Calculations with PBEsol in VASP are used to find the biaxial strain in the (100) plane that brings the density of Cd4HgSe5 (I-4m2) to 5.929 g/cm³ within 0.009 g/cm³. Only the following settings can be evaluated: 0, +1, +2 and +3 %.

A first calculation at 0 % yields 6.110 g/cm³. With the result too high, the next setting is chosen on the side indicated by physics: stretching a crystal usually lowers its density. The run at +2 % returns 5.990 g/cm³.

A linear estimate from the last two runs places the target near +3.0 %. The run is therefore made at +3 %, the closest available setting, and gives 5.929 g/cm³. This satisfies the tolerance, and the search is concluded.